### Finding a crystal with a specified elastic constant C33 among crystals that contain gallium

The question is which of 13 crystals that contain gallium has an elastic constant C33 of 298.7 GPa, within 10.0 GPa. The elastic constant C33 is calculated for one candidate at a time with SevenNet-l3i5 in SevenNet 0.13.0. The following table lists the previously calculated formation energy of each candidate.

```
candidate,structure,formation energy (eV/atom)
AlGa3In2Sb6,P3m1,-0.12
Al2Ga4As3N3,P3m1,-0.22
AlGa2In2As5,R3m,-0.31
GaAlAs2,P-4m2,-0.43
Ti2Ga2GeSn,P4mm,-0.40
CaGaO,P4/nmm,-1.79
MgGaInS4,R3m,-0.76
GaCuO2,P3m1,-1.04
TiAlGa2O6,R3,-2.33
Sc4GaN5,I4/mmm,-1.56
AlGa2InO6,R3,-2.02
GaPd3BiS2,R-3m,-0.34
Ga5As2P3,R3m,-0.39
```

The choice was guided by a trend seen in earlier results for crystals that contain gallium: a higher formation energy mostly comes with a lower elastic constant C33. Ti2Ga2GeSn was calculated first and gives 265.6 GPa. The value is too low. A candidate with a lower formation energy, MgGaInS4 at -0.76 eV/atom, was calculated next and yields 97.2 GPa. For MgGaInS4, the result went the wrong way despite its formation energy. Other factors besides formation energy clearly play a part, so further candidates are calculated. To bring the result up, TiAlGa2O6 was tried, having a lower formation energy of -2.33 eV/atom. It gives 294.8 GPa. This is therefore the crystal that was being looked for, with the target of 298.7 GPa met within tolerance.